### A target minimum direct gap among crystals that contain sulfur

Here the task is to find, among 14 crystals that contain sulfur, a crystal whose minimum direct gap is 0.8 eV, with a tolerance of 0.1 eV. Each candidate is calculated separately with r2SCAN, running VASP 6.6.1. For the structures I relied on a prior relaxation with PBEsol, a separate method from the one behind these numbers.

I already know the mean atomic mass of all candidates. Here it is:

```
candidate	structure	mean atomic mass (u)
ZnHgS2	P3m1	82.52
Pb2TeS	R-3m	143.51
K2HfSb2S6	P-3	62.96
Mg2ZnCdS4	P3m1	44.33
NbS2F	Amm2	44.01
ZrSO	P2_13	46.43
Cd3HgS4	Cm	83.26
Pb3TeSeS	I4mm	143.37
Zn3CdHgS5	R3m	66.94
Ag5S4NCl2	Amm2	62.71
Mg6SO5	P2/m	21.49
Zn3HgS4	Pm	65.62
NaS	P-62m	27.52
HgPbS2	R-3m	117.98
```

I rely on a pattern seen earlier for crystals that contain sulfur: those with a higher mean atomic mass mostly show a smaller minimum direct gap. My first choice is Ag5S4NCl2, with a result of 1.0 eV. That is too high, so I turn to a crystal with a higher mean atomic mass: Zn3CdHgS5, at 66.94 u. It gives 1.2 eV. The rule of thumb does not hold for Zn3CdHgS5, whose result moved away from the target. Evidently the mean atomic mass is not everything. The search goes on. Since the value lies above the target, I choose a crystal with a higher mean atomic mass. This is ZnHgS2 (82.52 u), which gives 0.9 eV. This is close enough to the target of 0.8 eV, so I stop here with this crystal after three runs.